Among 14 films that contain germanium, I searched for one with an ionisation energy of 4.4 eV, within 0.1 eV. The calculations used PBE in SIESTA 5.4.2, one candidate per run.

The band gap of every candidate is already known from earlier calculations. I have listed them below.

```
candidate          crystal structure              film  band gap (eV)
Ge3C(11-20)                      R3m             3.7 Å          0.444
SiGe(010)                       Amm2  13.9 Å, H-capped          0.915
CaGa2GeTe(11-20)              P6_3mc             4.2 Å          0.679
GeSe2(100)                      Fdd2             6.9 Å          1.156
SiGeO4(010)                   P2_1/c             4.4 Å          2.985
SiGe3Sn2(010)                     Cm   4.3 Å, H-capped          1.814
Ge2BiSbTe5(010)                   Cm            12.3 Å          0.679
HfGeO4(010)                     Cmmm            10.0 Å          0.557
SiGe5(010)                      Imm2   6.0 Å, H-capped          1.356
Ge4Sn(100)                      C2/m   6.1 Å, H-capped          1.241
Li2CdSiGe2(11-20)                R3m             4.3 Å          0.484
Si2GeSnC2(010)                    Cm             6.9 Å          0.233
HfGeTe4(110)                  Cmc2_1             7.7 Å          0.456
Si3Ge(001)                      Cmcm   7.8 Å, H-capped          1.277
```

Earlier results tell us something about films that contain germanium. When the band gap is larger, the ionisation energy is mostly higher too. I relied on that. The search began with SiGe3Sn2(010). That gives 4.9 eV. The value is too high. Next came SiGe5(010), with a smaller band gap of 1.356 eV. That gives 4.7 eV. Too high, so I picked GeSe2(100), whose band gap is smaller at 1.156 eV. Its result is 5.2 eV. The rule of thumb doesn't hold for GeSe2(100). Its result moved away from the target, so band gap is not the whole story. Since the value is too high, CaGa2GeTe(11-20) is chosen next for its smaller band gap, 0.679 eV. It gives 4.0 eV. The linear estimate from the last two results points to a band gap near 0.838 eV. The closest remaining candidate is SiGe(010), with 0.915 eV. Its result is 4.4 eV. This is the one. The search among the crystals stops here.